This entry tracks a search over pressure for MgO (rock salt). The target is a mean nearest-neighbour distance of 2.0965 Å within 0.0020 Å, and each run uses PBEsol in Quantum ESPRESSO. Of all possible settings, only 0, 3, 6 and 9 GPa can be used in a run.

Run 1, at 0 GPa, comes out at 2.1082 Å. Because pressure usually brings the atoms closer together, a value that is too high means stepping toward 3 GPa. Result: 2.0954 Å. 3 GPa gives 2.0954 Å, which meets the target of 2.0965 Å. That ends the search, after two runs.